In this exercise, the electron affinity of 11 films with (001) faces is calculated one candidate at a time, using HSE06 in Quantum ESPRESSO 7.5, until one comes within 0.100 eV of 1.092 eV. The geometries come from an earlier relaxation with PBEsol.

From previous calculations we already know the band gap of each candidate. These values are collected in the following table.

```
candidate      crystal structure                    film  band gap (eV)
Ba2Cl3F(001)                   –   9 Å, F at the surface          5.978
Ba2BrCl3(001)                  –  9 Å, Br at the surface          6.196
Ti3S2O4(001)                   –   7 Å, S at the surface          2.029
CsBr(001)              rock salt                  14.4 Å          5.318
Cu4Ag2S3(001)                  –  8 Å, Ag at the surface          1.580
RbCl(001)              rock salt                  16.4 Å          6.007
CsCl(001)              rock salt                   6.9 Å          5.777
CaS(001)               rock salt                  11.3 Å          3.508
SrH2(001)                      –  14 Å, H at the surface          3.844
RbBr(001)              rock salt                  17.0 Å          5.348
TiO2(001)                      –  7 Å, Ti at the surface          3.087
```

Among films with (001) faces, a larger band gap has mostly gone with a smaller electron affinity in earlier results. This helps us decide which candidate to try.

The search begins with Cu4Ag2S3(001), for which the result is 2.663 eV. To bring the value down, we pick a crystal with a larger band gap: CaS(001), at 3.508 eV. This gives 1.955 eV. A linear estimate from the last two results suggests a band gap of about 5.858 eV. Among those left, CsCl(001) is nearest, with 5.777 eV. Its result is 0.859 eV. The last two results, joined by a straight line, point to a band gap near 5.295 eV. We therefore try CsBr(001) (5.318 eV), the nearest remaining candidate, and obtain 1.082 eV. That matches the target of 1.092 eV within the tolerance, and the search is complete after four runs.